### Searching films with (111) faces for a target ionisation energy

10 films with (111) faces are candidates. Target ionisation energy: 6.04 eV, within 0.09 eV. Each is calculated in turn with PBEsol in GPAW. Band gap for each candidate, from earlier calculations:

| candidate | crystal structure | film | band gap (eV) |
|---|---|---|---|
| Mg4Be2Ge3(111) | – | 11 Å, Be at the surface | 0.31 |
| Ge(111) | diamond | 9.8 Å, H-capped | 0.45 |
| CaClF(111) | – | 8 Å, F at the surface | 4.75 |
| Mg2OsH6(111) | Fm-3m | 15.3 Å | 3.23 |
| CaF2(111) | fluorite | 15.6 Å | 6.84 |
| Ge4Br(111) | – | 13 Å, H-capped, Br at the surface | 0.19 |
| Cs2TeCl6(111) | Fm-3m | 6.0 Å | 2.72 |
| Cs2HfCl6(111) | Fm-3m | 5.9 Å | 4.26 |
| Li2Se(111) | antifluorite | 13.7 Å | 3.10 |
| Si4Br(111) | – | 13 Å, H-capped, Br at the surface | 0.69 |

Earlier results for films with (111) faces show that those with a larger band gap mostly have a higher ionisation energy. This guides the choice. Beginning with CaClF(111), the result is 6.30 eV. The result is too high, so Cs2HfCl6(111) follows, its band gap smaller at 4.26 eV. Result 6.85 eV. The result for Cs2HfCl6(111) goes the wrong way. Band gap does not decide everything. Search goes on. To bring the result down, Cs2TeCl6(111) was tried, having a smaller band gap of 2.72 eV. It gives 6.01 eV. This crystal lies within tolerance of the target, and the search is complete.